# Sifting through films that contain gallium for a given work function

Calculations with PBEsol in the unnamed plane-wave code are made one candidate at a time, to find which of 9 films that contain gallium has a work function of 3.90 eV, within 0.05 eV. Earlier calculations already give the mean nearest-neighbour distance of each candidate, as the table shows.

```
candidate	crystal structure	film	mean nearest-neighbour distance (Å)
Hf2GaCd(110)	–	9 Å, Ga at the surface	2.940
GaSn2Bi3(001)	–	10 Å, Ga at the surface	2.948
Al3Ga3Cu3Ir(11-20)	–	8 Å, Ga at the surface	2.452
Sc4GaPt3(11-20)	R-3m	9.3 Å	2.708
GaBi(110)	–	11 Å, Bi at the surface	2.728
AlGaNi4Re2(100)	C2/m	10.6 Å	2.430
ThGaRh(10-10)	P-62m	12.3 Å	2.712
GaFe6Sn(0001)	–	8 Å, Ga at the surface	2.478
MgGa2SiN4(100)	I-42m	4.5 Å	1.812
```

A useful pattern holds for films that contain gallium in earlier results: a larger mean nearest-neighbour distance mostly comes with a smaller work function.

1. Starting with Al3Ga3Cu3Ir(11-20), the calculation gives 4.70 eV.
2. Too high, then. Next is GaBi(110), whose mean nearest-neighbour distance of 2.728 Å is larger, and it yields 4.04 eV.
3. Since the value is above the target, Hf2GaCd(110) follows, its mean nearest-neighbour distance of 2.940 Å being larger. It returns 3.92 eV.

This is the crystal the search was looking for, found after three runs.